Tuning the minimum direct gap of HgH4C4N2Cl2 (C2/m) through the biaxial strain in the (001) plane

At which biaxial strain in the (001) plane does HgH4C4N2Cl2 (C2/m) attain a minimum direct gap of 3.888 eV within 0.008 eV? I address this question with HSE06@PBE in GPAW 26.7.0. The geometries come from an earlier relaxation with PBE+D3(BJ), not from the method used for the properties. For this question I was limited to -1.6, -0.8, 0, +0.8 and +1.6 %.

A first calculation at 0 % results in 3.906 eV. Since the result is too high and one run does not indicate the direction, I add a run at -1.6 %, which gives 3.808 eV. Since the results at -1.6 % and 0 % bracket the target, I choose -0.8 %, between them, and obtain 3.867 eV. The search ended without a match. Between the adjacent settings -0.8 % and 0 %, the result passes through 3.888 eV, but neither run falls within the tolerance. Of the two, 0 % comes closest with 3.906 eV. Interpolating linearly, I estimate that the target corresponds to about -0.37 %.